Locating a target electron affinity among films that contain germanium

An electron affinity of 4.891 eV, within 0.080 eV, is sought among 13 films that contain germanium, calculating the candidates one by one with PBEsol in GPAW. The following table gives, for each candidate, the mean nearest-neighbour distance obtained in earlier calculations.

```
candidate	crystal structure	film	mean nearest-neighbour distance (Å)
Hf2NiPtGe2(11-20)	R3m	8.4 Å	2.4737
Ge2SnSe3(010)	Cm	8.0 Å	2.6117
Ge2SeS(010)	Cm	9.6 Å	2.4472
GeSnSeS(11-20)	R3m	8.0 Å	2.5271
CdGeN2(11-20)	P3m1	9.8 Å	1.9177
Ge3Cl(111)	–	10 Å, H-capped, Cl at the surface	2.3084
Cu2GeTe3(100)	Imm2	4.3 Å	2.4952
SiGe5C2(11-20)	P3m1	3.6 Å	2.0466
GeO2(100)	Pbcn	6.5 Å	1.8380
Ge4Cl(0001)	–	13 Å, H-capped, Cl at the surface	2.3390
Ge2SnO6(001)	C2/c	8.0 Å	1.8262
Si2Ge3C(11-20)	P3m1	3.7 Å	2.0924
BaPtGe(001)	P2_13	6.7 Å	2.6140
```

In films that contain germanium, as earlier results show, the electron affinity mostly falls as the mean nearest-neighbour distance rises, being smaller where the mean nearest-neighbour distance is larger, and the choice follows this.

Starting with SiGe5C2(11-20), the result is 4.237 eV. Since the result is too low, GeO2(100) is taken next, with its smaller mean nearest-neighbour distance of 1.8380 Å. It gives 6.482 eV. A linear estimate from the last two results places the target near a mean nearest-neighbour distance of 1.9858 Å. The closest remaining candidate is CdGeN2(11-20) (1.9177 Å), which gives 4.910 eV. The crystal sought is thus found, its value meeting the target of 4.891 eV within the tolerance.